At which pressure does the volume per atom of InCuO (C2/c) reach 14.8 Å³, within 0.2 Å³? Runs with PBEsol in VASP answer this. Only the settings 0, 2.5, 5 and 10 GPa are available for calculation, and no values in between can be run.

Starting at 0 GPa, the result is 17.8 Å³. It is known that pressure lowers the volume per atom. Because the current value is too high, the next run used 5 GPa and obtained 16.0 Å³.

By a straight line through the last two runs, the target lies at about 8.3 GPa. Taking the nearest setting, 10 GPa, the result is 14.8 Å³. That result is within the tolerance, and the search stops after three runs.

For reference, the runs described so far are listed below in the order of their execution.

```
pressure (GPa)	volume per atom (Å³)
0	17.8
5	16.0
10	14.8
```